## Finding a given Drude plasma energy among crystals of space group R-3m

Candidates: 11 crystals of space group R-3m. Target Drude plasma energy 6.584 eV ± 0.300 eV. One calculation per candidate, r2SCAN, the unnamed code. Known values of Fermi velocity from previous calculations, per candidate:

```
candidate	mean Fermi velocity (×10⁵ m/s)
HfNbB2	6.9
Nb2AlC	4.2
YZrN2	8.4
SrSi2	4.2
RhRu	6.4
CaSi2	4.0
PtIr	5.1
ZrNbSi2	4.0
Sc2PSe	5.6
BaSi2	3.7
TaNbC2	7.7
```

Previous results for crystals of space group R-3m: higher Fermi velocity, mostly higher Drude plasma energy. Used to order the candidates.

Start with BaSi2: 1.965 eV. This is too low, so the next candidate has a higher Fermi velocity: RhRu, with 6.4 ×10⁵ m/s. It gives 9.444 eV. Linear estimate puts the Fermi velocity at about 5.4 ×10⁵ m/s, so Sc2PSe (5.6 ×10⁵ m/s) is next. It gives 4.418 eV. After three runs, the search ends here. Judging by the results to date and the rule used to choose candidates, the Fermi velocity of the wanted crystal should lie between 5.6 ×10⁵ m/s and 6.4 ×10⁵ m/s, but no remaining candidate has a Fermi velocity in that interval. The nearest was Sc2PSe, with 4.418 eV.